Finding the volume per atom at which La (Pm-3m) reaches a target pressure

Here is how I found the volume per atom at which La (Pm-3m) has a pressure of 2.2 GPa, to within 0.2 GPa. All runs were done with RPBE in the unnamed plane-wave code. Runs are possible only at 35.709, 37.263, 40.368, 41.921 and 43.473 Å³, so that is the set of settings to choose from.

The first run, at 41.921 Å³, gave -1.3 GPa. Since the value was too low and a smaller volume means a higher pressure, the sensible next step was 40.368 Å³. It gave -0.7 GPa. That step went the right way but not far enough, so I went further on to 37.263 Å³, which gave 1.0 GPa. The last two runs, joined by a straight line, point to about 35.1 Å³. I ran the nearest setting available, 35.709 Å³, which came out at 2.1 GPa. Since this lies within the tolerance, the search was complete after four runs.